The question here is which pressure sets the lattice parameter a of ScZn2Se3F (P-6m2) to 3.737 Å, within 0.004 Å, and we answer it with r2SCAN calculations in GPAW 26.7.0. The available settings are 0, 2, 4 and 8 GPa, and no others.

The search begins at 4 GPa, where the result is 3.715 Å. The value so far is too low. Since pressure usually shortens the lattice parameters, the next run moves to 2 GPa, which gives 3.737 Å. The result meets the target within the tolerance, and the search stops after two runs.